Which biaxial strain in the (0001) plane gives TiS2 (CdI2 type) a Fermi velocity of 3.0 ×10⁵ m/s, within 0.1 ×10⁵ m/s? To find out, we ran LDA (VWN) calculations in FLEUR MaX-R8.1 at several settings. These calculations start from structures that had previously been relaxed with PBE+D3(BJ). Only the settings -2.4, -1.2, 0, +1.2 and +2.4 % were available for the runs.

Starting at -2.4 %, we obtain 4.2 ×10⁵ m/s. With the first run at the extreme setting and its value too high, there is no room to move outward. The search proceeds with -1.2 % and obtains 3.9 ×10⁵ m/s.

Based on a linear estimate through the last two runs, the target should lie at about +2.4 %. At +2.4 %, the nearest available setting, the result is 3.0 ×10⁵ m/s. Since this matches the target of 3.0 ×10⁵ m/s within the tolerance, no further runs are needed.